Finding the biaxial strain in the (110) plane that gives Sr2TiSnO6 (Fm-3m) a chosen volume per atom

For Sr2TiSnO6 (Fm-3m), the question is which biaxial strain in the (110) plane brings the volume per atom to 12.979 Å³ within 0.020 Å³. Calculations with PBE in GPAW were used to find out. For this part of the report, the only settings that could be modelled were -0.5, 0, +0.5 and +1 %.

I started at +1 %, which gives 13.188 Å³. It is known that stretching a crystal usually gives it more volume. As the result up to this point was too high, this pointed towards +0.5 %, which gave 13.101 Å³. A linear estimate from the last two runs puts the target at roughly −0.20 %, so the next run was at 0 %, the closest setting available. It gives 13.015 Å³. The value moved towards the target without reaching it, so −0.5 % was tried next and gives 12.929 Å³. No setting gave a result within the tolerance. The target of 12.979 Å³ lies between the results for −0.5 % and 0 %, which are neighbouring settings, but neither is close enough. The nearer of the two is 0 %, with 13.015 Å³, and a straight line between the two results reaches the target at about −0.21 %.